### Tuning the density of FeNiO2 (P4/mmm) by biaxial strain in the (001) plane

For FeNiO2 (P4/mmm) we search for the biaxial strain in the (001) plane that gives a density of 6.654 g/cm³ within 0.004 g/cm³. Each run is a PBEsol calculation in VASP. Calculations can be done at -2.25, -1.5, -0.75 and 0 %, and at no other setting.

A first calculation at -0.75 % yields 6.609 g/cm³.

The current result is too low. It helps to recall that stretching a crystal usually lowers its density. Following that, we moved to -2.25 %, with a result of 6.654 g/cm³.

That is within the tolerance, so the search ends here.